Finding a target maximum zone-centre phonon frequency without LO shift among crystals that contain magnesium

Among 13 crystals that contain magnesium, one with a maximum zone-centre phonon frequency without LO shift of 658.96 cm⁻¹ (tolerance 20.00 cm⁻¹) is wanted. Candidates are calculated singly with MACE-MPA-0 in MACE.

For each candidate, the bulk modulus is already known from previous calculations:

| candidate | bulk modulus (GPa) |
|---|---|
| Mg2ZnCuO4 (P4mm) | 160.34 |
| Y2Mg3Sb4 (P-43m) | 43.41 |
| MgTi2Ga (I-4m2) | 94.02 |
| Mg2Sn2SeS3 (Pm) | 57.83 |
| MgCo6Sn6 (P6/mmm) | 119.05 |
| MgAlInO4 (R3m) | 153.87 |
| Mg3Cd3SeS5 (P3m1) | 51.70 |
| MgCu5O6 (P3m1) | 128.51 |
| Mg3Te2S (P-3m1) | 50.18 |
| YMgNO (P4/mmm) | 155.57 |
| MgTa2SiO8 (P2) | 185.81 |
| MgCu3O4 (P4/mmm) | 163.64 |
| CaLaMg4 (F-43m) | 30.96 |

In earlier results for crystals that contain magnesium, the maximum zone-centre phonon frequency without LO shift is mostly higher where the bulk modulus is higher. The search relies on this within these crystals. The first candidate is MgTa2SiO8, with a maximum zone-centre phonon frequency without LO shift of 841.35 cm⁻¹. The result is above the target. We move to a lower bulk modulus and try MgCu5O6 (128.51 GPa), which gives 540.31 cm⁻¹. A linear estimate from the last two results points to a bulk modulus near 151.09 GPa. The closest remaining candidate is MgAlInO4, at 153.87 GPa, with a result of 670.13 cm⁻¹. With this result, the sought crystal is found and the search is complete.